At which share of P replaced by Sb does the bulk modulus of AlInAsP (P3m1) come to 61.6 GPa? The answer is found by calculations with SevenNet-0 in SevenNet. A deviation of up to 1.0 GPa is accepted. The available settings are limited to 0, 33.3, 66.7 and 100 %.

Run one uses 0 %. It yields 65.3 GPa. An extreme setting was used first. Its result is too high. This leaves the settings on one side only. The workflow selects 33.3 % from them and obtains 58.2 GPa. The results for the neighbouring settings 0 % and 33.3 % enclose the target of 61.6 GPa. Both lie outside the tolerance. The workflow reports 33.3 % as the closest, with 58.2 GPa. A straight line through the two results crosses the target at about 17 %.